Using UPET 0.3.1 at the PET-OMat-S+D3(BJ) level, we calculate the minimum optical phonon frequency of 13 crystals of space group P-4m2 one at a time until a value of 199.1 cm⁻¹, within 7.0 cm⁻¹, is found. For each candidate, the mean nearest-neighbour distance is already available from earlier calculations and is reported below.

```
candidate   mean nearest-neighbour distance (Å)
ZrTiCo2Sb2                                2.558
ZrTiCo2Bi2                                2.617
ZrTiCo2P2                                 2.374
CdHgCl4                                   2.538
InAlSb2                                   2.717
Zn3CdO4                                   2.020
Ga3InSb4                                  2.684
HfSiC2                                    1.988
LiAlBr4                                   2.483
ZrTiCo2As2                                2.439
InAlN2                                    1.977
Al3CuP2Se2                                2.366
CdHgI4                                    2.828
```

The choice of candidates is guided by the observation, from earlier results for crystals of space group P-4m2, that a larger mean nearest-neighbour distance tends to coincide with a lower minimum optical phonon frequency.

1. We begin with ZrTiCo2Bi2, for which the minimum optical phonon frequency is 73.6 cm⁻¹.
2. Since the result lies below the target, the next candidate should have a smaller mean nearest-neighbour distance. The choice is Zn3CdO4 (2.020 Å), giving 61.9 cm⁻¹.
3. Zn3CdO4 does not follow the expected trend, as its result lies further from the target. Evidently the mean nearest-neighbour distance is not decisive on its own, and further candidates are calculated. Since the result lies below the target, the next candidate should have a smaller mean nearest-neighbour distance. The choice is InAlN2 (1.977 Å), giving 204.1 cm⁻¹.

Agreement with 199.1 cm⁻¹ is achieved within the tolerance, identifying this crystal as the one sought.